Target: a formation energy of -1.74 eV/atom, within 0.10 eV/atom, among 11 crystals that contain tin. Each candidate is calculated with SevenNet-0 in SevenNet, one after the other.

Values of the mean nearest-neighbour distance, known from earlier calculations, are available for every candidate:

| candidate | structure | mean nearest-neighbour distance (Å) |
|---|---|---|
| SnSiO4 | C2/m | 1.7038 |
| Cu2SnF6 | P-31m | 2.0995 |
| K2GeSnO4 | C2 | 2.0726 |
| GeSn2Pb | Pmm2 | 2.7793 |
| SrSn2PbO6 | P4mm | 2.1859 |
| Sr2TiSnO6 | Fm-3m | 2.1519 |
| Hf3SnO8 | P-4m2 | 2.0584 |
| MnRuSn4 | I422 | 2.8320 |
| NiCu4AgSn2 | Pm | 2.6374 |
| CoSn2 | I4/mcm | 2.7411 |
| SnC | zinc blende | 2.2022 |

In crystals that contain tin, the formation energy is mostly higher when the mean nearest-neighbour distance is larger, as earlier results show. The search uses this trend to pick candidates.

The first run, for Sr2TiSnO6, yields a formation energy of -2.71 eV/atom.

The result is too low, so the next candidate has a larger mean nearest-neighbour distance: NiCu4AgSn2, with 2.6374 Å. It gives -0.01 eV/atom.

Linear estimate from the last two results: a mean nearest-neighbour distance of about 2.3263 Å. Nearest candidate left: SnC, with 2.2022 Å, giving 0.74 eV/atom.

For SnC, the result moved the wrong way. The mean nearest-neighbour distance is therefore not the only factor, and the search continues. To lower the result, the search moves to a smaller mean nearest-neighbour distance, choosing SrSn2PbO6 (2.1859 Å). Its result is -1.81 eV/atom.

The value meets the target -1.74 eV/atom within the tolerance, so this crystal is the result of the search.